A target uniaxial stress for TiSi6C7 (R3m): search over the strain along [0001] under uniaxial stress

The uniaxial stress of TiSi6C7 (R3m) is to be brought to 3.78 GPa, within 0.70 GPa. The required strain along [0001] under uniaxial stress is found by runs with PBEsol, done in VASP. No settings other than -1.5, -0.75, +0.75 and +1.5 % can be used for the runs.

First, -0.75 % is tried. It gives -3.57 GPa. +0.75 % is chosen next. The reason is that the current value is too low and more stretching needs more tensile stress. The run at +0.75 % gives 3.51 GPa. The target of 3.78 GPa is therefore reached within the tolerance. The search stops here.